Among 12 crystals that contain zirconium, I looked for one with a density of 4.654 g/cm³ (within 0.500 g/cm³), calculating the candidates one after another with LDA in Quantum ESPRESSO 7.5.

For all candidates the mean atomic mass is known in advance, as shown in the following table.

| candidate | structure | mean atomic mass (u) |
|---|---|---|
| BaZr2PbO6 | Cm | 62.30 |
| ZrSiO4 | I4_1/amd | 30.55 |
| ZrZnIr4 | F-43m | 154.25 |
| ZrGe5N8 | R-3m | 40.46 |
| ZrGaIr4 | F-43m | 154.97 |
| ZrTaNb2W2 | Pmma | 137.61 |
| ZrTeSe | P3m1 | 99.27 |
| ZrMoN2 | P-3m1 | 53.80 |
| ZrTiO4 | P-4m2 | 33.85 |
| ZrSiO4 | F-43m | 30.55 |
| ZrNiRuSi2 | I-4m2 | 61.43 |
| ZrHf3N4 | Imm2 | 85.34 |

The choice of candidates is guided by earlier results for crystals that contain zirconium, in which a higher mean atomic mass has mostly gone together with a higher density. For the first candidate, ZrTeSe, the calculated density is 6.435 g/cm³. The result is too high, so a crystal whose mean atomic mass is lower comes next. That is BaZr2PbO6 (62.30 u), which gives 7.268 g/cm³. For BaZr2PbO6 the value went the wrong way despite the rule of thumb, which shows that the mean atomic mass alone does not decide the outcome. Even so, the search goes on. Being too high, this calls for a candidate with a mean atomic mass that is lower. ZrSiO4 (I4_1/amd), at 30.55 u, gives 4.756 g/cm³. Since this meets the target value 4.654 g/cm³, the search is finished.